# Screening crystals that contain phosphorus for a wanted heat capacity at 300 K

Out of 10 crystals that contain phosphorus, we want the one with a heat capacity at 300 K of 20.80 J/(K·mol of atoms) within 0.20 J/(K·mol of atoms). The heat capacity at 300 K comes from PBE calculations in VASP 6.6.1, done candidate by candidate. For each candidate, the mean nearest-neighbour distance is known from earlier calculations and is given in the following table.

| candidate | mean nearest-neighbour distance (Å) |
|---|---|
| AlB2P3 (Imm2) | 2.04 |
| Al2SbP (P-4m2) | 2.49 |
| AlP (zinc blende) | 2.38 |
| AlInP2 (P-4m2) | 2.44 |
| Ru2P (antifluorite) | 2.40 |
| Al4Sb3P (P-43m) | 2.54 |
| BP (zinc blende) | 1.97 |
| Ir2P (antifluorite) | 2.42 |
| InP (zinc blende) | 2.58 |
| Al4SbP3 (P-43m) | 2.44 |

Earlier results tell us that for crystals that contain phosphorus, the heat capacity at 300 K is mostly higher when the mean nearest-neighbour distance is larger. That guides the choice here. The first candidate is AlInP2. Its heat capacity at 300 K comes out as 21.87 J/(K·mol of atoms). That is too high, so next we take a crystal with a smaller mean nearest-neighbour distance: Ru2P, whose mean nearest-neighbour distance is 2.40 Å. It gives 23.80 J/(K·mol of atoms). The value for Ru2P moved the wrong way, which shows that the mean nearest-neighbour distance is not the whole story. We keep going. To bring the value down we choose a smaller mean nearest-neighbour distance: AlB2P3 has 2.04 Å and gives 17.52 J/(K·mol of atoms). Below target, so we go to AlP, whose mean nearest-neighbour distance is larger at 2.38 Å. Result: 20.77 J/(K·mol of atoms). That meets the target of 20.80 J/(K·mol of atoms) within the tolerance, and the search stops here.